Using AM05 in VASP, we calculated the density for one candidate at a time in order to find which of 11 crystals of space group P6/mmm reaches 10.1 g/cm³ within 0.4 g/cm³.

The mean atomic mass of every candidate is known in advance and is given in the following table.

| candidate | mean atomic mass (u) |
|---|---|
| LaCo5 | 72.3 |
| YPt5 | 177.4 |
| YCu5 | 67.8 |
| FeGe | 64.2 |
| MnB2 | 25.5 |
| Ti | 47.9 |
| Li3N | 8.7 |
| NiGe | 65.7 |
| LaIr3Ge2 | 143.5 |
| In2Ni3Au | 100.4 |
| LaCu5 | 76.1 |

The selection relied on a trend seen in earlier results for crystals of space group P6/mmm, in which a higher mean atomic mass usually accompanies a higher density.

The search started with NiGe, yielding 8.0 g/cm³. Since the value was too low, LaCu5 was calculated next, its mean atomic mass of 76.1 u being higher. The result was 8.3 g/cm³. Joining the last two results by a straight line gives a mean atomic mass of approximately 138.5 u for the target. The candidate nearest to this, LaIr3Ge2 (143.5 u), returned 13.7 g/cm³. A straight line through the last two results places the target at a mean atomic mass of about 98.6 u. Of the remaining candidates, In2Ni3Au (100.4 u) comes closest, and it gave 10.2 g/cm³. This crystal thus satisfies the target of 10.1 g/cm³ and concludes the search.